Among 14 crystals that contain phosphorus, we look for a minimum direct gap of 0.38 eV within 0.06 eV, running PBE+D3 calculations in CP2K 2026.2 for one candidate at a time.

Earlier calculations give the mean nearest-neighbour distance for each candidate, as the table lists.

| candidate | mean nearest-neighbour distance (Å) |
|---|---|
| InP (R-3m) | 2.4068 |
| GaIn3P4 (P-43m) | 2.4655 |
| Al2In3As4P (R3m) | 2.5118 |
| Al2GaAs2P (I-4m2) | 2.4296 |
| Rb5PH2 (P4/mmm) | 2.9467 |
| GaIn2AsP2 (I-4m2) | 2.5079 |
| B3SbAsP (P3m1) | 2.0423 |
| AlIn2AsP2 (P3m1) | 2.4877 |
| AlPO4 (I-4) | 1.5781 |
| GaBPN (P-6m2) | 1.8524 |
| Al2In4As3P3 (Pmm2) | 2.5151 |
| Al3AsP2 (Imm2) | 2.3836 |
| GaAlP2 (P-4m2) | 2.3704 |
| GaBPN (P3m1) | 1.7806 |

Earlier results for crystals that contain phosphorus show that those with a larger mean nearest-neighbour distance mostly have a smaller minimum direct gap, and this guides the choice. The first candidate is B3SbAsP, and its minimum direct gap comes out at 1.47 eV. The last value lies above the target, so the next candidate needs a larger mean nearest-neighbour distance. We choose GaAlP2 (2.3704 Å), which gives 1.74 eV. This time the rule of thumb fails: GaAlP2 moves the result away from the target. We keep in mind that mean nearest-neighbour distance is not all that counts and go on. To bring the value down, we take Al2In4As3P3, a crystal with a larger mean nearest-neighbour distance of 2.5151 Å. The result is 0.56 eV. The result is too high, so we move to a crystal with a larger mean nearest-neighbour distance: Rb5PH2, with 2.9467 Å. It gives 0.36 eV. The result identifies this crystal as the one sought, which completes the search.